Screening crystals of space group R3m for a target volume per atom

The question addressed here is which of 11 crystals of space group R3m has a volume per atom of 23.002 Å³, within 0.600 Å³. The volume per atom is calculated with PBE in VASP, one candidate at a time. The following table gives the mean atomic mass of every candidate, which is known in advance.

| candidate | mean atomic mass (u) |
|---|---|
| Y2Sc4AlN7 | 34.48 |
| GaAuSeS | 94.43 |
| Mg2Zn2HgTe5 | 101.80 |
| Al2Ga3BiAs4 | 77.18 |
| Ga2In2As3N | 75.98 |
| GdY2Fe9 | 69.81 |
| LaScSb2O6 | 52.34 |
| LiAlSe2 | 47.97 |
| SnPbSeS | 109.24 |
| CdPbS2 | 95.93 |
| Al5Sb2P3 | 47.14 |

The choice is guided by earlier results for crystals of space group R3m, in which those with a higher mean atomic mass mostly also have a larger volume per atom.

The first crystal calculated is GdY2Fe9, with the result 15.211 Å³. As the value falls short of the target, the next candidate is chosen with a higher mean atomic mass. This is Mg2Zn2HgTe5 (101.80 u), which yields 32.921 Å³. A straight line through the last two results puts the target at a mean atomic mass of about 83.88 u. Al2Ga3BiAs4 comes nearest among those left, at 77.18 u. It gives 25.450 Å³. A straight line through the last two results puts the target at a mean atomic mass of about 69.11 u. Of the remaining candidates, Ga2In2As3N comes nearest (75.98 u), and it gives 23.103 Å³. This identifies the crystal sought, after four runs.